At which strain along [001] under uniaxial stress does the band gap of Al3AsP2 (Imm2) hit 1.26 eV, within 0.01 eV? We find out by running PBEsol calculations in Quantum ESPRESSO 7.5. For this study, runs are limited to -2.25, -1.5, -0.75 and 0 %, with nothing in between.

First up is 0 %, giving 1.33 eV.
Too high at the very first setting, which was already at the edge of the range. So the search can only continue on one side, and -0.75 % is the next stop. It returns 1.31 eV.
A linear estimate from the last two points puts the target near -2.62 %, so we run the closest setting, -2.25 %, and get 1.20 eV.
The straight line through the two most recent runs hits the target around -1.43 %. At -1.5 %, the nearest available setting, we get 1.26 eV.
Close enough to the target of 1.26 eV, so we are done after four runs.